Search over pressure for a target density of HgSe (rock salt)

Target: a density of 10.65 g/cm³ (tolerance 0.04 g/cm³) for HgSe (rock salt), to be reached by adjusting the pressure. Method mBEEF, code VASP 6.6.1. Calculations are limited to 0, 1.5, 3, 4.5 and 6 GPa.

The search begins at 0 GPa, which gives 9.83 g/cm³. Because pressure raises the density, a value that is too low calls for a move toward 3 GPa. That run gives 10.28 g/cm³. From the last two runs, a linear estimate gives roughly 5.5 GPa. The closest setting that can be used is 6 GPa. It yields 10.67 g/cm³. That meets the target of 10.65 g/cm³. Search complete.